## Finding the thickness of a hydrogen-capped film with (110) faces that gives SiC (zinc blende) a chosen electron affinity

Which thickness of a hydrogen-capped film with (110) faces gives SiC (zinc blende) an electron affinity of 2.8 eV, within 0.1 eV? Calculations with PBEsol+D3(BJ), carried out in Quantum ESPRESSO, settle this. The crystal structures were relaxed beforehand with PBE. Runs can be carried out at 6.2, 7.7, 9.3 and 10.8 Å, and at no other setting.

At 9.3 Å, the first calculation gives 3.2 eV. The target lies below this value. A second run at 7.7 Å is needed to see which way the value moves. It returns 3.1 eV. The right direction is now known, but more is needed. The next run at 6.2 Å gives 2.8 eV. With this value the target is reached within the tolerance. The search is complete.